Finding the strain along [0001] under uniaxial stress that gives AlGaIn2Se6 (R3) a chosen volume per atom

At which strain along [0001] under uniaxial stress does the volume per atom of AlGaIn2Se6 (R3) reach 24.469 Å³ within 0.010 Å³? Determined by calculations with SevenNet-l3i5 in SevenNet. Only the settings 0, +0.75, +1.5 and +2.25 % are available for runs.

First run at 0 % gives 24.215 Å³. It is known that stretching a crystal usually gives it more volume. With the value too low, this favours +1.5 %, which gives 24.385 Å³.

By a straight line through the last two runs, the target lies at about +2.24 %. Run at +2.25 %, the nearest available: 24.473 Å³. That matches 24.469 Å³ within tolerance, and the search stops here, after three runs.

Each run above, listed in sequence:

```
strain (%)  volume per atom (Å³)
0                         24.215
1.5                       24.385
2.25                      24.473
```